### Choice of a crystal among crystals of two elements by band gap

Of 10 crystals of two elements, one is sought whose band gap comes to 5.221 eV, within 0.200 eV. Each candidate is calculated in turn with r2SCAN+D3(BJ) in VASP 6.6.1. The mean nearest-neighbour distance of each candidate is known from earlier calculations and is listed below.

| candidate | structure | mean nearest-neighbour distance (Å) |
|---|---|---|
| BeCl2 | CdI2 type | 2.2509 |
| HfSe2 | R-3m | 2.6627 |
| SiS2 | CdI2 type | 2.2991 |
| GaTe | NiAs type | 2.9256 |
| SnCl4 | P-43m | 2.2980 |
| TeO2 | Aea2 | 1.9071 |
| GaSe | R-3m | 2.4406 |
| Al2O3 | R3m | 1.8572 |
| NbTe2 | C2/m | 2.7408 |
| BaSb2 | P6/mmm | 3.2474 |

Earlier results for crystals of two elements show that those with a larger mean nearest-neighbour distance mostly have a smaller band gap. This guides the choice among the candidates.

The search starts with GaTe, which gives 0.000 eV. The value is too low. With a smaller mean nearest-neighbour distance of 1.8572 Å, Al2O3 is next and gives 5.170 eV. This crystal meets the target of 5.221 eV within the tolerance and is the one that was looked for.